Goal: a maximum zone-centre phonon frequency without LO shift of 794.9 cm⁻¹, within 40.0 cm⁻¹, among 12 crystals of four elements. Candidates are run singly with MACE-MPA-0+D3(BJ) in MACE 0.3.16. The mean nearest-neighbour distance of each candidate is known from earlier calculations and is listed below.

| candidate | mean nearest-neighbour distance (Å) |
|---|---|
| K2SrH2Br2 (P4/mmm) | 2.79 |
| CdHgTeSe (P3m1) | 2.71 |
| Ba2TiSnO6 (P4/mmm) | 2.17 |
| ZrSnPb2O6 (Amm2) | 2.15 |
| CdGe2SnN4 (Cm) | 1.94 |
| ScBiS2O (P4/nmm) | 2.41 |
| Al2GaInSe6 (R3) | 2.53 |
| LiH3CO3 (Pna2_1) | 1.21 |
| Mg2CdSeS2 (Cmc2_1) | 2.48 |
| Ba2GaIn3O8 (P3) | 2.09 |
| GaTlTeSe (R3m) | 2.66 |
| SrYGaO4 (I4mm) | 2.07 |

In earlier results for crystals of four elements, the mean nearest-neighbour distance and the maximum zone-centre phonon frequency without LO shift mostly move in opposite directions. A candidate with a larger mean nearest-neighbour distance is therefore expected to have a lower maximum zone-centre phonon frequency without LO shift.

Starting with Ba2TiSnO6, the calculated maximum zone-centre phonon frequency without LO shift is 668.2 cm⁻¹. Ba2GaIn3O8 follows, chosen for its smaller mean nearest-neighbour distance of 2.09 Å. Result: 808.4 cm⁻¹. With this result inside the tolerance, this crystal is the answer. The search ends.